Which of 10 crystals of space group P4/mmm has a volume per atom of 28.59 Å³, to within 0.60 Å³? We calculate the volume per atom with PBE in VASP 6.6.1, one candidate at a time.

For every candidate the mean atomic mass is known beforehand, and we list it below.

| candidate | mean atomic mass (u) |
|---|---|
| LiAl5 | 23.64 |
| TiB4 | 18.22 |
| Sc2AlF3 | 28.98 |
| Nb2W | 123.22 |
| Sn2TeS3 | 76.87 |
| Li3S2 | 16.99 |
| NbCl | 64.18 |
| Cd2Se3 | 92.35 |
| CsTa | 156.93 |
| GeBiBr5 | 97.30 |

To choose the next candidate, we use a trend seen in earlier results for crystals of space group P4/mmm: where the mean atomic mass is higher, the volume per atom is mostly larger as well.

The search opens with LiAl5. Its volume per atom is 16.59 Å³.

Too low, then, and so the next candidate should have a higher mean atomic mass. We take GeBiBr5 (97.30 u) and find 28.58 Å³.

This value is within the tolerance, so this crystal is the one we wanted.